## Screening crystals that contain indium for a target band gap

Among 14 crystals that contain indium, one with a band gap of 5.1 eV (within 0.2 eV) is sought. Candidates are calculated one after the other with PBE0 in VASP 6.6.1. Structural relaxation was done separately with PBEsol, and the relaxed structures were used as input. Values of mean atomic mass are known in advance for all candidates and are shown below.

```
candidate,structure,mean atomic mass (u)
InBN2,P3m1,38.41
AlInAs2,P-4m2,72.91
GaIn2AsP2,P3m1,72.71
InF3,ReO3 type,42.95
InCuO2,R-3m,52.59
GaInCu2Te4,I-4,102.75
Al2GaIn2As3P2,Pm,64.00
VInO4,C2/m,38.29
In6As5P,P3m1,91.21
YSc2InO6,R3,38.96
ScAl2InO6,P-3m1,30.97
InCuW2O8,P2,56.17
AlIn2AsP2,Cm,65.58
ScInN2,P2/m,46.95
```

Previous results on crystals that contain indium were used as a guide. For these, a higher mean atomic mass has mostly been accompanied by a smaller band gap.

For AlIn2AsP2, taken as the first candidate, 2.5 eV is obtained. The value is too low. A candidate with a lower mean atomic mass, InBN2 at 38.41 u, was calculated next and yields 2.6 eV. As the result is below the target, ScAl2InO6 was chosen next for its lower mean atomic mass (30.97 u). This gives 5.4 eV. A straight line through the last two results puts the target at a mean atomic mass of about 31.77 u. Of the remaining candidates, VInO4 comes nearest (38.29 u), and it gives 5.2 eV. This is therefore the crystal that was being looked for, with the target of 5.1 eV met within tolerance.